Among 12 crystals that contain titanium, which one has a formation energy of -2.5959 eV/atom? The tolerance is 0.0800 eV/atom. Candidates are calculated one after another with r2SCAN in VASP. The mean nearest-neighbour distance of each candidate is known from earlier calculations. The values are listed below.

```json
[
  {"candidate": "HfTi3N4 (Cmmm)", "mean nearest-neighbour distance (Å)": 2.148},
  {"candidate": "ZrHfTi2S8 (C222)", "mean nearest-neighbour distance (Å)": 2.440},
  {"candidate": "KTiO3 (P4mm)", "mean nearest-neighbour distance (Å)": 2.020},
  {"candidate": "ZrTiSn2O6 (R3m)", "mean nearest-neighbour distance (Å)": 2.004},
  {"candidate": "Ti5Al10Rh (P4mm)", "mean nearest-neighbour distance (Å)": 2.741},
  {"candidate": "TiVW2N2 (C222_1)", "mean nearest-neighbour distance (Å)": 2.076},
  {"candidate": "Ti2Al3PtRu4 (R3m)", "mean nearest-neighbour distance (Å)": 2.577},
  {"candidate": "Ti6AlSnC2 (Fm-3m)", "mean nearest-neighbour distance (Å)": 2.275},
  {"candidate": "Ti3VSi2Ge2 (Pm)", "mean nearest-neighbour distance (Å)": 2.495},
  {"candidate": "Ti2WMoCN (Pmm2)", "mean nearest-neighbour distance (Å)": 2.043},
  {"candidate": "TiPt8 (I4/mmm)", "mean nearest-neighbour distance (Å)": 2.729},
  {"candidate": "Ti3Cd2O8 (R-3m)", "mean nearest-neighbour distance (Å)": 1.988}
]
```

Among crystals that contain titanium, a larger mean nearest-neighbour distance mostly goes with a higher formation energy. The search uses this rule to choose the next candidate.

First, TiVW2N2 is calculated. The result is -0.7212 eV/atom. The value is above the target. The next candidate needs a smaller mean nearest-neighbour distance. Ti3Cd2O8 has 1.988 Å and gives -2.6351 eV/atom. This is the crystal that was looked for. No further candidates need to be checked.